The question was which of 12 crystals of space group P4/mmm had a density of states near the Fermi level of 0.14 states/eV per atom, within 0.02 states/eV per atom. We calculated the density of states near the Fermi level one candidate at a time, with BLYP in VASP. The mean nearest-neighbour distance of every candidate was already known from earlier calculations. Here they are.

| candidate | mean nearest-neighbour distance (Å) |
|---|---|
| Zr3HfC4 | 2.3622 |
| TiTaAl2 | 2.8632 |
| TaMo7 | 2.7852 |
| Ti3Cu2W | 2.7143 |
| TiNbAl2 | 2.8700 |
| VMo7 | 2.7524 |
| TaMo5 | 2.7856 |
| NbMo5 | 2.7854 |
| TiAl2Mo | 2.7894 |
| ZrHfCN | 2.3349 |
| Ti3Ru2W | 2.7195 |
| TaNbCN | 2.2537 |

Earlier results for crystals of space group P4/mmm showed a pattern. Those with a larger mean nearest-neighbour distance mostly had a higher density of states near the Fermi level. This guided the choice.

First came TaMo7. Its density of states near the Fermi level was 0.58 states/eV per atom. That was too high. So a crystal with a smaller mean nearest-neighbour distance came next: Zr3HfC4, with 2.3622 Å. It gave 0.14 states/eV per atom. That result lay within the tolerance. This was the crystal looked for, found after two runs.